Biaxial strain in the (001) plane as a means of setting the density of ZrBrN (Pmmn)

Using MACE and MACE-MPA-0+D3(BJ), a series of runs was performed on ZrBrN (Pmmn) to locate the biaxial strain in the (001) plane at which its density equals 4.82 g/cm³ within 0.01 g/cm³. The available settings are limited to -1.6, -0.8, 0, +0.8 and +1.6 %.

The search begins at 0 %, where the result is 4.85 g/cm³.

The result up to this point is too high. Given that stretching a crystal usually lowers its density, the setting +0.8 % is taken next, and it gives 4.82 g/cm³. The result is within the tolerance, so no further runs are needed. The search required two runs in total.